The task is set for LiCd2Ge (F-43m). At which pressure does its density come to 6.856 g/cm³, within 0.030 g/cm³? Calculations with PET-MAD-S 1.6 in UPET are used to answer this. Calculations can be carried out at 0, 1.5, 3 and 4.5 GPa, and at no other settings.

The search is started at 0 GPa. The result is 6.481 g/cm³.

The present value is too low. The side to search is set by a known relation: pressure raises the density. Accordingly 1.5 GPa is used. It yields 6.672 g/cm³.

From a linear estimate, the target is expected near 2.9 GPa. So 3 GPa is used, as the closest setting. The result is 6.847 g/cm³.

This lies within the tolerance of the target. The search is finished after three runs.